Calculations with SIESTA at the optB88-vdW level were carried out candidate by candidate to find which of 9 sheets that contain zirconium has an ionisation energy of 5.964 eV within 0.080 eV. From earlier calculations, the band gap is available for all candidates. These values are listed below.

| candidate | band gap (eV) |
|---|---|
| ZrHfO4 | 4.35 |
| ZrSnO4 | 2.28 |
| Zr2HfSe6 | 0.65 |
| ZrHfP2ICl | 1.16 |
| ZrHfS4 | 1.11 |
| ZrSnN2Cl2 | 1.16 |
| ZrSe2 | 0.57 |
| ZrHfSe2S2 | 0.76 |
| ZrMoS4 | 0.00 |

Since earlier results for sheets that contain zirconium show that a larger band gap mostly goes with a higher ionisation energy, the candidates are chosen with this in mind. Calculated first, ZrHfSe2S2 has an ionisation energy of 6.056 eV. As the result is too high, Zr2HfSe6 was taken next because of its smaller band gap, 0.65 eV, and it gives 5.969 eV. This crystal is therefore the one that was looked for, and the search ends after two runs.